Finding the biaxial strain in its plane at which TiPbI3Cl3 (single layer) reaches a set ionisation energy

Sought is the biaxial strain in its plane that brings the ionisation energy of TiPbI3Cl3 (single layer) to 6.428 eV, to within 0.009 eV, as calculated with PBEsol in GPAW. Only the following settings are available: -1.6, -0.8, 0, +0.8 and +1.6 %.

Run one is made at 0 % and gives 6.382 eV. That is too low, and one run alone does not show which way to go, so a second run is made at +0.8 %. It gives 6.425 eV. That result is close enough to the target of 6.428 eV, and the search stops after two runs.